Among 9 crystals of two elements, is there one whose density comes to 4.136 g/cm³, within 0.300 g/cm³? The density of each candidate is worked out in turn, using PET-OMAD-S in UPET.

Each candidate comes with a known mean atomic mass, listed here:

| candidate | mean atomic mass (u) |
|---|---|
| YAl2 (cubic Laves) | 47.6 |
| Ta2Se3 (P2_1/m) | 119.8 |
| InSb7 (Im-3m) | 120.9 |
| CaH2 (Pnma) | 14.0 |
| TaSi2 (Fddd) | 79.0 |
| ZnTe5 (Pmna) | 117.2 |
| Mo3Si (Pm-3n) | 79.0 |
| ZrTi (P-3m1) | 69.5 |
| VW (Fd-3m) | 117.4 |

For crystals of two elements, past results indicate that the mean atomic mass and the density tend to rise together. A higher mean atomic mass therefore points to a higher density, which informs the next choice.

The search opens with Mo3Si, and the result is 9.141 g/cm³.

Since the value is above the target, a crystal with a lower mean atomic mass comes next. CaH2, whose mean atomic mass is 14.0 u, yields 2.046 g/cm³.

To bring the value up, the next choice has a higher mean atomic mass: YAl2, at 47.6 u, giving 4.000 g/cm³.

This is the crystal being sought, so the search ends here.